At which biaxial strain in the (001) plane does the mean nearest-neighbour distance of Al2CoPt (P4/mmm) reach 2.543 Å, within 0.002 Å? We answer this with calculations using PBE in GPAW 26.7.0. We can only run the calculations at the following settings: -1, 0, +1 and +2 %. Values in between are not available.

Our first run is at +1 %. It gives 2.561 Å.

Our result is too high, so we need to move the setting. We know that stretching a crystal usually moves its atoms apart. That points us to -1 %, which gives 2.542 Å.

That is close enough to the target of 2.543 Å, so the search stops here after two runs.